**Among crystals of space group P6_3, a crystal with the wanted effective electron mass**

One candidate at a time, PBEsol calculations in VASP give the effective electron mass of 9 crystals of space group P6_3, with the aim of reaching 0.55 mₑ within 0.02 mₑ. The following table lists the band gap of each candidate, taken from earlier calculations.

```
candidate,band gap (eV)
LuH3O3,3.781
KAlSiO4,4.529
KScSiO4,4.287
ScI3O9,3.208
Y3AlCdS7,2.126
NaAlSiO4,4.057
RbAlSiO4,4.572
AgIO3,2.012
SnSiO4,3.043
```

Since earlier results for crystals of space group P6_3 show that those with a larger band gap mostly have a smaller effective electron mass, the band gap of each candidate offered a guide to where its effective electron mass would lie. The search starts with RbAlSiO4, which gives an effective electron mass of 0.46 mₑ. With the value too low, a candidate with a smaller band gap follows. KScSiO4, whose band gap is 4.287 eV, gives 0.54 mₑ. The search ends here, as this crystal is the one that was looked for.